We seek the pressure at which CsSb2Se6 (Fd-3m) has a volume per atom of 31.0 Å³, within 0.2 Å³. The answer comes from PBE calculations in VASP. Only the settings 0, 1.5, 3 and 4.5 GPa are available for runs.

First, a run at 0 GPa. It gives 34.9 Å³.

A value that is too high calls for a change of setting. Since pressure lowers the volume per atom, the change went toward 3 GPa. This gave 32.0 Å³.

A straight line through the last two runs reaches the target at about 4.0 GPa. The nearest available setting is 4.5 GPa. It gives 31.0 Å³.

This is close enough to the target of 31.0 Å³. The search stops here.